Which of the crystals that contain yttrium has the wanted density of states near the Fermi level

We look among 11 crystals that contain yttrium for one with a density of states near the Fermi level of 1.102 states/eV per atom, within 0.040 states/eV per atom. Each candidate is calculated separately with r2SCAN in the unnamed code. Previous calculations have already given the volume per atom of all candidates, summarised below.

| candidate | volume per atom (Å³) |
|---|---|
| Y2C (R-3m) | 23.2 |
| LaY (P3m1) | 35.2 |
| Y2ZnPt (P4/mmm) | 21.9 |
| Y3AlO (Pm-3m) | 21.0 |
| YB2 (I4/mmm) | 15.8 |
| YAl3 (Fm-3m) | 19.8 |
| Y3ZrN4 (Cmmm) | 13.8 |
| YScGe (I4/mmm) | 23.3 |
| Li3Y (Fm-3m) | 23.6 |
| Li2YB2C (I4/mmm) | 12.9 |
| KYCuO3 (Imm2) | 13.3 |

Among crystals that contain yttrium, a larger volume per atom has so far mostly gone with a higher density of states near the Fermi level. This guides the choice of the next candidate. Starting with Y3AlO, we find a density of states near the Fermi level of 0.579 states/eV per atom. As the value falls short of the target, the next candidate is chosen with a larger volume per atom. This is Li3Y (23.6 Å³), which yields 1.109 states/eV per atom. That makes it the crystal we set out to find.